Which of the crystals of space group P4/mmm that contain oxygen has the wanted effective hole mass

The task: among 9 crystals of space group P4/mmm that contain oxygen, find a crystal with an effective hole mass of 2.81 mₑ, within 0.09 mₑ. VASP with r2SCAN calculates one candidate after another. For each candidate, the band gap is already known from earlier calculations:

\begin{tabular}{lr}
\hline
candidate & band gap (eV) \\
\hline
Cs2CaV4O12 & 2.82 \\
SrZrAl2O6 & 2.12 \\
Cs2SrV4O12 & 2.96 \\
KYTi2O6 & 2.08 \\
ZrTi2Pb3O9 & 1.97 \\
NaScSn2O6 & 2.35 \\
Zr3SnPb2O9 & 2.54 \\
SrSc2HfO6 & 1.98 \\
Cs2BaV4O12 & 3.08 \\
\hline
\end{tabular}

The choice follows a trend from earlier results for crystals of space group P4/mmm that contain oxygen: those with a larger band gap mostly have a larger effective hole mass.

A first calculation for SrZrAl2O6 yields 0.81 mₑ. The result lies below the target. We therefore turn to Cs2SrV4O12, whose band gap of 2.96 eV is larger, and obtain 2.83 mₑ. This value meets the target of 2.81 mₑ, so the search has found its crystal.